Search over share of Cl replaced by Br for a chosen lattice parameter c of ZrHfCl6 (P-31m)

Using rev-vdW-DF2 in VASP, I search for the share of Cl replaced by Br that gives ZrHfCl6 (P-31m) a lattice parameter c of 6.06 Å, with a tolerance of 0.02 Å. The workflow only runs at a fixed set of settings, so I can choose among 0, 16.7, 66.7 and 83.3 % and no other values.

Starting at 83.3 %, I get 6.12 Å.
Because the first run, at the end of the range, gave a value that was too high, I could only move in one direction. I chose 16.7 % and obtained 6.00 Å.
A straight line through the last two runs reaches the target at about 50 %. The nearest available setting is 66.7 %, which gives 6.09 Å.
The search ends without a match. The target of 6.06 Å lies between the results for 16.7 % and 66.7 %, two neighbouring settings, but neither result is within the tolerance. The closest is 66.7 %, with 6.09 Å. A straight line between the two results reaches the target at about 50 %.

For reference, here are all the runs from this workflow in the order in which they were carried out.

<table>
<tr><th>share replaced (%)</th><th>c (Å)</th></tr>
<tr><td>83.3</td><td>6.12</td></tr>
<tr><td>16.7</td><td>6.00</td></tr>
<tr><td>66.7</td><td>6.09</td></tr>
</table>